Biaxial strain in the (0001) plane required for a given volume per atom of Ni3PtSi4 (R3)

Calculations with PBEsol in GPAW are used to find the biaxial strain in the (0001) plane that gives Ni3PtSi4 (R3) a volume per atom of 11.844 Å³, with a tolerance of 0.020 Å³. Runs are available at -4.5, -3, -1.5 and 0 % and at no intermediate or further settings.

The run at 0 % is the first and gives 12.079 Å³. The result so far is too high. Since stretching a crystal usually gives it more volume, the next run used −1.5 %, which gave 11.959 Å³. The straight line through the two most recent results crosses the target at about −2.9 %. At −3 %, the nearest setting available, the result is 11.834 Å³. This is sufficiently close to the target of 11.844 Å³, so the search ends after three runs.